Finding the pressure at which SmTi2AlN (P4/mmm) reaches the wanted density of states near the Fermi level

At what pressure does the density of states near the Fermi level of SmTi2AlN (P4/mmm) come to 1.80 states/eV per atom, within 0.01 states/eV per atom? The runs below, done with PBEsol in VASP, answer this. Keep in mind that we can run it at 0, 1.5, 3 and 4.5 GPa, and at no other setting.

At 0 GPa, the first calculation gave 1.86 states/eV per atom. The first run was at one end of the available settings, and its result came out too high. That leaves only the settings on one side, so the next run used 3 GPa, which gives 1.81 states/eV per atom. With 1.81 states/eV per atom at 3 GPa, the target is met. In all, this took two runs.